### Which of the crystals of space group P3m1 has the wanted band gap

The target is a band gap of 0.533 eV, within 0.080 eV, among 9 crystals of space group P3m1. Each candidate's band gap is calculated in turn with revPBE+SOC in GPAW. The structures used here were relaxed beforehand with PBEsol.

Below is the mean atomic mass of each candidate, which is already known.

```
candidate	mean atomic mass (u)
YScGaN3	40.93
InBSb2	92.29
Cu2ICl	72.36
Ag2ICl	94.52
Ga4SbAs2P	72.68
Al4SbAs2P	51.31
In4SbAs2P	95.23
Li2ICl	44.06
Mg2Zn2SeS3	44.32
```

Earlier results for crystals of space group P3m1 show that those with a higher mean atomic mass mostly have a smaller band gap. I used this to choose the candidates.

1. First candidate: InBSb2, giving 0.000 eV.
2. Too low. I moved to a lower mean atomic mass with Ga4SbAs2P (72.68 u), which gives 0.000 eV.
3. The result is below the target, so I took Cu2ICl, with a lower mean atomic mass of 72.36 u. It gives 0.481 eV.

So this crystal is the one that was wanted, and no further candidates need to be checked.